Let's find, for V2TeSe3 (single layer), the biaxial strain in its plane at which the maximum atomic spin moment is 0.999 μB, allowing 0.005 μB either way. The calculations are done with PBE in Quantum ESPRESSO. The runs available to us cover -2.4, -1.2, 0, +1.2 and +2.4 %, and nothing in between.

At +1.2 %, the first calculation comes out at 0.987 μB.

Too low, then. With a single point there's no telling which direction helps, so we try +2.4 % and get 1.013 μB. Between +1.2 % and +2.4 % the result crosses 0.999 μB, but those are neighbouring settings and neither lands within the tolerance. We stop here. The best we have is +1.2 %, giving 0.987 μB, and a linear estimate puts the crossing at about +1.8 %.